Finding a crystal with a chosen formation energy among crystals of space group C2/m

This section searches 12 crystals of space group C2/m for one with a formation energy of −1.9000 eV/atom. A deviation of 0.1000 eV/atom is allowed. Each candidate is calculated separately with SevenNet-l3i5 in SevenNet 0.13.0.

Earlier calculations give the volume per atom for every candidate. We collect them in the following table.

| candidate | volume per atom (Å³) |
|---|---|
| TiO2 | 12.229 |
| Zr6B5C | 14.460 |
| AlGaCu2O4 | 10.774 |
| Na7LiO8 | 12.326 |
| Al4Ni3 | 14.068 |
| LuScTi2O7 | 13.890 |
| Ta2Cl | 18.457 |
| Al2AgAuO4 | 11.521 |
| SnPb5Se2S4 | 27.720 |
| TiNb3Se8 | 22.452 |
| Mg4Zn3O7 | 9.895 |
| Al4CuSnO8 | 10.564 |

The choice of candidate follows earlier results. For crystals of space group C2/m, the volume per atom and the formation energy mostly rise together. First, Al4CuSnO8 is calculated. The result is −2.1587 eV/atom. This result is too low. So the next candidate should have a larger volume per atom. I chose Al2AgAuO4, with a volume per atom of 11.521 Å³. It gives −1.9383 eV/atom. The result lies within the tolerance. This crystal is the answer, found after two runs.